## Strain normal to the plane of ZnCdSn4O10 (Amm2) as a function of biaxial strain in the (010) plane

The question is at which biaxial strain in the (010) plane the strain normal to the plane of ZnCdSn4O10 (Amm2) reaches 1.0 %, within 0.2 %. I answered it with PBEsol calculations in Quantum ESPRESSO. The settings available to me are -2, -1, +1 and +2 %, and nothing in between.

Starting at +1 %, I got -1.0 %. The current value is too low. The relevant fact here is that a crystal that is stretched in a plane usually gets thinner across it. Following it, the next setting is -2 %. That run gives 2.1 %. From the last two runs, a linear estimate gives about -0.9 %. The closest available choice is -1 %. The result there is 1.0 %. This one is within the tolerance. The search is finished.